The question here is which of 10 crystals of two elements has a minimum direct gap of 1.53 eV, within 0.05 eV. The minimum direct gap is calculated one candidate at a time with mBEEF in VASP 6.6.1. Before these calculations, all structures were relaxed with r2SCAN+rVV10. Known values of the mean atomic mass for the candidates are collected in this table.

```
candidate  structure  mean atomic mass (u)
PbS             Cmcm                119.63
PbS        rock salt                119.63
Se2C          rutile                 56.65
MgS             Cmcm                 28.18
Se2C            Pnma                 56.65
ZnS             Cmcm                 48.72
Se2C          Pna2_1                 56.65
Se2C            Pa-3                 56.65
SnO           Pmn2_1                 67.35
CrF6             R-3                 23.71
```

Among crystals of two elements, a higher mean atomic mass has mostly gone together with a smaller minimum direct gap in earlier results. The search uses this as a guide. Starting with Se2C (Pna2_1), we obtain a minimum direct gap of 2.59 eV. The result lies above the target. We therefore move to a higher mean atomic mass and calculate PbS (Cmcm) (119.63 u), which yields 1.51 eV. It matches the target of 1.53 eV within the tolerance, and the search stops after two runs.